# Finding the biaxial strain in the (001) plane at which FeCo (CsCl type) reaches a target mean nearest-neighbour distance

At which biaxial strain in the (001) plane does the mean nearest-neighbour distance of FeCo (CsCl type) reach 2.478 Å, within 0.002 Å? This section answers the question with PBE calculations in SIESTA 5.4.2. Calculations are available only at -2, -1, 0, +1 and +2 %.

A first calculation at 0 % yields 2.471 Å.

So far the value is too low. It is known that stretching a crystal usually moves its atoms apart. The next run accordingly used +1 % and obtained 2.478 Å.

This meets the target 2.478 Å within the tolerance, and no further run is needed.